**Finding a crystal with a set formation energy among crystals of space group P2/m**

We are looking among 13 crystals of space group P2/m for one with a formation energy of −1.9505 eV/atom, to within 0.0800 eV/atom. Each candidate is calculated separately with PBEsol in VASP.

The table below lists the mean nearest-neighbour distance of each candidate, taken from earlier calculations.

| candidate | mean nearest-neighbour distance (Å) |
|---|---|
| HfTiNbWN4 | 2.1552 |
| CoAu3Sn4 | 2.6462 |
| NiMo | 2.5626 |
| Hf5TiN6 | 2.2121 |
| BaSrSb4O12 | 2.0744 |
| SrCaZn4Bi4 | 2.8663 |
| Fe3CoNiPt3 | 2.5642 |
| Sc4S3O3 | 2.2362 |
| TaVSe5 | 2.4268 |
| ScInTe2Se | 2.8330 |
| YGa2InN4 | 2.1597 |
| TiAl8CoNi4 | 2.4289 |
| Sc2GaInN4 | 2.2110 |

Earlier results for crystals of space group P2/m show that those with a larger mean nearest-neighbour distance mostly have a higher formation energy. We use this to guide the choice among the candidates. First up is TiAl8CoNi4, with a result of −0.5390 eV/atom. That is too high, so next we take a crystal with a smaller mean nearest-neighbour distance: BaSrSb4O12, whose mean nearest-neighbour distance is 2.0744 Å. It gives −2.0034 eV/atom. This is close enough to the target of −1.9505 eV/atom, and the search ends with this crystal after two runs.